# Searching crystals of three elements for a target band gap

This search asks which of 11 crystals of three elements has a band gap of 5.4 eV to within 0.2 eV. Candidates are calculated one by one with r2SCAN+D3(BJ), using VASP. Before these calculations, all structures had been relaxed with PBEsol.

Below, each candidate is shown with its mean atomic mass, which is known beforehand.

| candidate | structure | mean atomic mass (u) |
|---|---|---|
| CaSnO3 | R-3 | 41 |
| Cu3BiP | Pmm2 | 86 |
| Ba2PbP2 | Cmc2_1 | 109 |
| KLaF4 | P-6m2 | 42 |
| Al5As3P2 | R3m | 42 |
| Si2GeO6 | C2 | 25 |
| Ba3SnS5 | I4/mcm | 77 |
| Ca2CuO3 | Immm | 32 |
| Cu3AsP | Pmm2 | 59 |
| In2TeS2 | I4/mmm | 84 |
| Zn5SeS4 | I-4m2 | 53 |

For crystals of three elements, earlier results suggest that as the mean atomic mass rises, the band gap tends to fall. That helps in choosing which candidate to try.

1. The first candidate is Ba3SnS5, and its band gap comes out as 2.0 eV.
2. Too low, so we pick a lower mean atomic mass. For Ca2CuO3, with 32 u, we get 0.0 eV.
3. With Ca2CuO3, we moved away from the target, which the rule of thumb did not predict. The mean atomic mass alone does not decide the outcome. The search continues. We need a higher value, so we choose Si2GeO6 with its lower mean atomic mass of 25 u. It gives 5.5 eV.

This crystal meets the target of 5.4 eV, so the search stops after three runs.